At what pressure does the volume per atom of HfO2 (P4_2/nmc) reach 10.341 Å³, within 0.030 Å³? We answer this with PBEsol calculations in Quantum ESPRESSO. Runs are limited to 0, 4, 8 and 12 GPa, and no intermediate settings are available.

Starting at 0 GPa, we obtain 10.896 Å³. So far the value is too high. It is known that pressure lowers the volume per atom. The search therefore moves to 8 GPa, which gives 10.507 Å³.

A straight line through the last two runs reaches the target at about 11.4 GPa. The nearest available setting is 12 GPa, which gives 10.341 Å³. The deviation from the target is now within the tolerance. In all, three runs were made.